**How the density of TaGaCu4O8 (I-4m2) depends on pressure: status of the search**

The aim of this search is the pressure that brings the density of TaGaCu4O8 (I-4m2) to 7.09 g/cm³ within 0.03 g/cm³. All runs use r2SCAN in the unnamed plane-wave code. I have set up calculations at 0, 2, 4, 6 and 8 GPa only. Settings between these values are not possible.

My first calculation was at 0 GPa. The result is 6.57 g/cm³.

The value so far was too low. Since pressure raises the density, I moved to 4 GPa, on the side this points to, and obtained 6.88 g/cm³.

Fitting a line to the last two runs puts the target at about 6.7 GPa, so I went to 6 GPa as the nearest setting. It gives 7.00 g/cm³.

Drawing a straight line through the last two results, I estimate the target at roughly 7.5 GPa. I ran the closest available setting, 8 GPa, and got 7.10 g/cm³.

With that, the target of 7.09 g/cm³ is met within the tolerance, after four runs in total.